Among 11 films that contain thallium, a crystal with a surface energy of 0.268 J/m², within 0.020 J/m², is sought. Candidates are calculated one after the other with PBE in Quantum ESPRESSO. Earlier calculations provide the mean nearest-neighbour distance of every candidate, as shown below.

```
candidate,crystal structure,film,mean nearest-neighbour distance (Å)
VTlC2(11-20),R3m,3.5 Å,1.91
TlBi(110),zinc blende,5.0 Å,3.00
ScTlS2(11-20),P6_3/mmc,5.7 Å,2.61
TlBr(001),rock salt,6.8 Å,3.13
TaTlS3(010),Pnma,5.3 Å,2.39
TlCl(001),rock salt,16.3 Å,3.14
Cs2TlFeF6(110),Fm-3m,9.9 Å,2.25
Tl2Au(101),I4/mcm,11.4 Å,2.97
CsTlICl(110),P4mm,14.1 Å,3.20
CsTlI2(10-10),P-3m1,18.0 Å,3.58
K2InTl(110),F-43m,11.6 Å,3.21
```

The selection is guided by a trend seen in earlier results for films that contain thallium: where the mean nearest-neighbour distance is larger, the surface energy is mostly lower.

A first calculation was made for VTlC2(11-20), giving 1.166 J/m².

The last result lies above the target, which points to a crystal with a larger mean nearest-neighbour distance. K2InTl(110), at 3.21 Å, produces 0.155 J/m².

The linear estimate based on the last two results is a mean nearest-neighbour distance of about 3.06 Å. Since TlBi(110), with 3.00 Å, comes nearest among the remaining candidates, it was chosen, and 0.153 J/m² was found.

Contrary to the rule of thumb, TlBi(110) gave a value further from the target, which shows that the mean nearest-neighbour distance does not decide the matter alone. The search was then continued. Since the result was too low, Tl2Au(101) was chosen next for its smaller mean nearest-neighbour distance of 2.97 Å. A value of 0.265 J/m² was obtained.

With this result, the crystal sought is identified, and the search is stopped.